Search over pressure for a target mean nearest-neighbour distance of Li2TaNbO6 (R3)

Calculations with PET-MAD-S 1.6 in UPET were used to find at which pressure the mean nearest-neighbour distance of Li2TaNbO6 (R3) came to 1.9319 Å, within 0.0020 Å. Only 0, 3, 6, 9 and 12 GPa were available as settings for the runs.

The first calculation was done at 0 GPa and gave 1.9430 Å. The value so far was too high. Since pressure usually brings the atoms closer together, the next run used 6 GPa, which gave 1.9224 Å.

A straight line through the last two runs reached the target at about 3.2 GPa. The nearest available setting was 3 GPa, which gave 1.9318 Å. That value was close enough to 1.9319 Å, and the search stopped there, having taken three runs.